We look for the pressure at which Pd8SiGe3 (Pmm2) has a density of 11.06 g/cm³. A deviation of up to 0.04 g/cm³ is accepted. The calculations use LDA in SIESTA 5.4.2. Calculations are available only at 0, 4, 8 and 16 GPa.

A first calculation at 0 GPa yields 10.73 g/cm³. The current value is too low. From physics, pressure raises the density. The search therefore moves to 8 GPa. This run gives 11.14 g/cm³. The target lies between the results at 0 GPa and 8 GPa. The next run is therefore at 4 GPa, which lies between them. It gives 10.95 g/cm³. No available setting meets the target. The results for 4 GPa and 8 GPa lie on either side of 11.06 g/cm³. Both miss the tolerance. The closest is 8 GPa, which gives 11.14 g/cm³. Straight-line interpolation puts the target at about 6.3 GPa.

The following table collects every run described so far. The rows follow the order of the calculations.

| pressure (GPa) | density (g/cm³) |
|---|---|
| 0 | 10.73 |
| 8 | 11.14 |
| 4 | 10.95 |